Using VASP with HSE06, lattice parameter c is calculated candidate by candidate to find which of 12 crystals with the wurtzite structure reaches 6.3345 Å within 0.0900 Å. The table below lists the known mean atomic mass of every candidate.

\begin{tabular}{lr}
\hline
candidate & mean atomic mass (u) \\
\hline
CdSe & 95.7 \\
HgSe & 139.8 \\
InAs & 94.9 \\
GaAs & 72.3 \\
AlN & 20.5 \\
CdO & 64.2 \\
BeO & 12.5 \\
CdS & 72.2 \\
HgS & 116.3 \\
MgTe & 76.0 \\
ZnTe & 96.5 \\
GaP & 50.3 \\
\hline
\end{tabular}

The choice of candidates relies on a trend from earlier results for crystals with the wurtzite structure: a higher mean atomic mass mostly goes with a larger lattice parameter c. First in line is GaAs, with a lattice parameter c of 6.5928 Å. Next is CdS, whose mean atomic mass of 72.2 u is lower. Its result is 6.7798 Å. Against expectation, CdS moves the result away from the target, so more than mean atomic mass is at work. The search proceeds. Since the value is too high, GaP is tried next, having a lower mean atomic mass of 50.3 u. It yields 6.3380 Å. Matching the target of 6.3345 Å, this crystal is the one sought, found after three runs.